Which of 11 crystals of space group Pm-3m that contain oxygen has a Young's modulus of 139.1 GPa, within 5.0 GPa? The Young's modulus is calculated for one candidate at a time with PBE in VASP. Earlier calculations give the volume per atom of every candidate. These values are collected in the following table.

```
candidate  volume per atom (Å³)
TiO                        11.3
Ba4SeO3                    26.4
Ce3ZrO8                    13.0
ZnCd3O4                    13.0
CeZr3O8                    11.8
Eu3GaO                     24.3
Na8S3O                     21.3
Ca3SnO                     22.8
Yb3SnO                     21.5
Ca4S3O                     21.3
Zn3CdO4                    11.2
```

Among crystals of space group Pm-3m that contain oxygen, a larger volume per atom has in earlier results mostly gone together with a lower Young's modulus. The search draws on this tendency.

1. The search starts with Ca3SnO. The result is 107.0 GPa.
2. The next candidate, Na8S3O, has a smaller volume per atom of 21.3 Å³, since the last result was too low. It gives 41.5 GPa.
3. The result for Na8S3O moved away from the target, against the rule of thumb. The volume per atom is evidently not all that counts. The search continues. Since the value is too low, the next candidate should have a smaller volume per atom. For TiO (11.3 Å³), the result is 137.4 GPa.

This value is close enough to the target of 139.1 GPa. The search among the crystals ends here.